**Picking out a crystal of wanted minimum direct gap from crystals of space group R-3 that contain oxygen**

Which of 13 crystals of space group R-3 that contain oxygen has a minimum direct gap of 4.159 eV, within 0.200 eV? We calculate the minimum direct gap one candidate at a time with WC in FLEUR. Structural relaxation was done separately, with PBEsol. Each candidate's mean atomic mass is known beforehand and given below.

| candidate | mean atomic mass (u) |
|---|---|
| La2ScAlO6 | 44.6 |
| Li8TiO6 | 13.3 |
| Ba2TaBiO6 | 76.1 |
| Li8PbO6 | 23.9 |
| HfZnO3 | 58.4 |
| KSbO3 | 41.8 |
| Li8ZrO6 | 16.2 |
| TiRuBi2O6 | 66.3 |
| Li8HfO6 | 22.0 |
| Al2O3 | 20.4 |
| MgTiO3 | 24.0 |
| TiZnO3 | 32.2 |
| GaInO3 | 46.5 |

Guiding the search is a trend seen earlier in crystals of space group R-3 that contain oxygen, whose members with a higher mean atomic mass mostly show a smaller minimum direct gap.

The first candidate is Ba2TaBiO6, with a minimum direct gap of 2.496 eV.

The value lies below the target. Next is HfZnO3, whose mean atomic mass of 58.4 u is lower, and it gives 4.160 eV.

Here the search ends, since this is the crystal that was looked for.